### Choice of a crystal among crystals that contain magnesium by effective hole mass

The task is to find, among 9 crystals that contain magnesium, one with an effective hole mass of 1.564 mₑ within 0.050 mₑ. Candidates are calculated one by one with optB88-vdW in SIESTA. The band gap of each candidate is known from earlier calculations and is listed below.

| candidate | structure | band gap (eV) |
|---|---|---|
| MgCdHF3 | Cmcm | 4.3 |
| Mg7Se3S4 | R3m | 2.8 |
| Mg3SiGe2P3N3 | P31m | 1.4 |
| MgZn2Se2S | I-4m2 | 2.0 |
| CaMgBiF | P4/nmm | 0.8 |
| Mg2SiGeN4 | Pc | 3.2 |
| K2MgI4 | I4/mmm | 2.3 |
| MgZn5O6 | R3 | 1.3 |
| Mg6SbAs3 | Cm | 0.7 |

Among crystals that contain magnesium, a larger band gap has mostly gone with a larger effective hole mass in earlier results, and the search uses this as a guide. The search starts with MgZn2Se2S, which gives 0.374 mₑ. To raise the result, a crystal with a larger band gap is taken: MgCdHF3 (4.3 eV). Its result is 2.215 mₑ. A straight line through the two latest results gives about 3.5 eV for the band gap. The nearest candidate left, Mg2SiGeN4 at 3.2 eV, gives 1.596 mₑ. This is the crystal that was looked for, and the search stops here.